The task was to find, by calculation with r2SCAN in VASP 6.6.1, the biaxial strain in the (001) plane at which Nb2Cr2CN (P4mm) has a mean nearest-neighbour distance of 2.0795 Å within 0.0005 Å. Keep in mind that we can run it at -2.25, -1.5, -0.75 and 0 %, and at no other setting.

Starting at -1.5 %, the result was 2.0760 Å. This is below the target, but a single run doesn't show which way to move. A second run at -0.75 % gave 2.0728 Å. A straight line through the last two runs reaches the target at about -2.32 %. The nearest setting available is -2.25 %, which gave 2.0795 Å. That meets the target within the tolerance, so there was no need to go further. In all, the search used three runs.